We look for the shear strain between [001] and [100] that gives TiNb4Ru5 (P4/mmm) a density of states near the Fermi level of 0.938 states/eV per atom, within 0.004 states/eV per atom. Each run is an r2SCAN calculation in VASP. Runs were possible at a fixed set of settings only. These were 0, +1.8, +3.6 and +5.4 %.

A first calculation at 0 % gives 0.987 states/eV per atom. A value that is too high at an end of the range leaves just one direction to go. So the search moves to +1.8 %. This run gives 0.976 states/eV per atom. That step went the right way but not far enough. So we go on to +5.4 %. It gives 0.906 states/eV per atom. Fitting a straight line to the last two runs gives about +3.8 %. So the next run is at +3.6 %. It gives 0.940 states/eV per atom. That meets the target of 0.938 states/eV per atom, so the search is over.

The table below lists every run described above, in the order they were made.

| strain (%) | DOS within 0.2 eV of the Fermi level (states/eV per atom) |
|---|---|
| 0 | 0.987 |
| 1.8 | 0.976 |
| 5.4 | 0.906 |
| 3.6 | 0.940 |